**Identification of a crystal with a given density among crystals of space group P1 that contain fluorine**

For 15 crystals of space group P1 that contain fluorine, the density is not yet known. The crystal that reaches 2.17 g/cm³, within 0.20 g/cm³, is located by calculating the candidates successively with PBE in VASP 6.6.1. The candidates, together with their known mean atomic mass, are as follows:

```
candidate  mean atomic mass (u)
Hf6F                      155.7
SnF                        68.9
HgPtSeF3                   88.6
Mo2F3                      49.8
K3HF4                      24.3
ZrF2                       43.1
KF                         29.0
CdF2                       50.1
Be3TeF4                    28.8
Tm2GeF2                    89.7
SiF                        23.5
Tm3BF                     107.3
Na3SF                      24.0
BaAg2F6                    51.9
Sc2BF2                     27.7
```

Earlier results for crystals of space group P1 that contain fluorine show that those with a higher mean atomic mass mostly have a higher density. This guides the choice of candidates. Starting with Tm3BF, one obtains a density of 7.26 g/cm³. Since the value is too high, ZrF2 is calculated next, its mean atomic mass (43.1 u) being lower. The result is 4.53 g/cm³. As the result exceeds the target, the next candidate should have a lower mean atomic mass. SiF, with 23.5 u, gives 1.86 g/cm³. A straight line through the preceding two results points to a mean atomic mass of about 25.8 u. The candidate nearest this value is K3HF4 (24.3 u), for which 2.28 g/cm³ is obtained. Since this result is within the tolerance, the crystal in question is the one looked for.